Worked exercise: searching calcium-doped crystals for a given maximum gap near the Fermi level

Problem: which of 14 calcium-doped crystals has a maximum gap near the Fermi level of 3.49 eV, within 0.20 eV? We calculate the maximum gap near the Fermi level one candidate at a time, with HSE06 in the unnamed code. We already know the distance to the site's neighbours for every candidate from earlier calculations. They are collected in the following table.

\begin{tabular}{lrrr}
\hline
candidate & crystal structure & defect & mean distance to neighbours (Å) \\
\hline
MgSe & wurtzite & Ca-doped, cell of 36 atoms & 2.80 \\
BaTiO3 & R3m & Ca-doped, cell of 45 atoms & 2.79 \\
LiNbO3 & R3c & Ca-doped, cell of 40 atoms & 2.38 \\
BaO & NiAs type & Ca-doped, cell of 36 atoms & 2.55 \\
CdS & zinc blende & Ca-doped, cell of 32 atoms & 2.69 \\
LiO & P6\_3/mmc & Ca-doped, cell of 72 atoms & 2.26 \\
SrSiO3 & cubic perovskite & Ca-doped, cell of 40 atoms & 2.55 \\
SnS & Pnma & Ca-doped, cell of 32 atoms & 2.79 \\
ScNbO4 & P2/c & Ca-doped, cell of 24 atoms & 2.33 \\
BaY2O4 & spinel & Ca-doped, cell of 56 atoms & 2.32 \\
SrLu2O4 & Cmcm & Ca-doped, cell of 28 atoms & 2.51 \\
Mg2Ge & antifluorite & Ca-doped, cell of 24 atoms & 2.85 \\
YP5 & P2\_1/m & Ca-doped, cell of 36 atoms & 3.03 \\
ZrO2 & Pca2\_1 & Ca-doped, cell of 24 atoms & 2.37 \\
\hline
\end{tabular}

We can use a trend found in earlier results for calcium-doped crystals. In these crystals, the maximum gap near the Fermi level is mostly smaller where the distance to the site's neighbours is larger. That guides our choice.

The first candidate is Ca-doped BaTiO3. Its maximum gap near the Fermi level comes out as 4.06 eV.

The result exceeds the target. The next candidate should have a larger distance to the site's neighbours. We take Ca-doped Mg2Ge, whose distance to the site's neighbours is 2.85 Å, and obtain 0.65 eV.

We draw a straight line through the last two results. It reaches the target near a distance to the site's neighbours of 2.80 Å. The closest candidate left is Ca-doped MgSe (2.80 Å), which gives 3.60 eV.

That is close enough to 3.49 eV. This crystal is our answer.